Take C (diamond). Which strain along [001] under uniaxial stress gives it a density of 3.528 g/cm³, to within 0.005 g/cm³? We'll find out by running PBEsol in Quantum ESPRESSO. The choices are -1, 0, +1 and +2 %. Those are the only settings we can run.

First run: 0 %. Result: 3.544 g/cm³.

Right now we are too high. Here is the physics: stretching a crystal usually lowers its density. That points to +1 %. The result is 3.517 g/cm³.

So the search ends without a match. The target is 3.528 g/cm³. It sits between 0 % and +1 %. There is no setting between those two. The best we have is +1 %, which gives 3.517 g/cm³. A linear estimate puts the target at about +0.6 %.